Crystals of four elements: picking a crystal by its band gap

Find one of 11 crystals of four elements whose band gap is 4.24 eV, within 0.10 eV. You compute the candidates one after another using PBEsol0 in VASP. All calculations use geometries relaxed beforehand with r2SCAN.

The table gives the mean atomic mass, already known, for every candidate.

```
candidate     structure  mean atomic mass (u)
BaTi2PbO6          Amm2                    54
AlGa3TlP5           R3m                    60
Mg3FeSi2O8       Pmc2_1                    22
AlGaAg2O4         P-3m1                    47
Sc3Al3Ga2As8       Cmm2                    60
AlFeBi2O6            R3                    60
AlGa2In2Sb5       I-4m2                   100
AlGa2In2Sb5        C222                   100
MgGaInO4            R3m                    39
ScAlIn2N4            Cm                    45
AlAg2BS4            I-4                    48
```

Among crystals of four elements, those with a higher mean atomic mass mostly have a smaller band gap in earlier results, and this guides our choice.

For AlGa2In2Sb5 (C222), the first candidate, you obtain 1.19 eV. Since the value falls short of the target, MgGaInO4 comes next, with a lower mean atomic mass of 39 u. It gives 4.33 eV. That matches the target of 4.24 eV, and the search ends after two runs.